revPBE calculations in SIESTA 5.4.2 are used to find the pressure that gives Ga2InP3 (R3) a lattice parameter c of 19.813 Å. A result within 0.020 Å counts as a match. The choice of setting is limited to 0, 1.5, 3 and 4.5 GPa.

At 3 GPa, the first result is 19.704 Å. A value that is too low calls for a change of setting. It is known that pressure usually shortens the lattice parameters. This points to 0 GPa. With 0 GPa, the value is 19.969 Å. The last two points, joined by a straight line, meet the target at about 1.8 GPa. The closest setting on offer is 1.5 GPa. There the value is 19.824 Å. This is within tolerance. The search ends at 1.5 GPa, with 19.824 Å, after three runs.

The complete set of runs is tabulated here in sequence.

```
pressure (GPa),c (Å)
3,19.704
0,19.969
1.5,19.824
```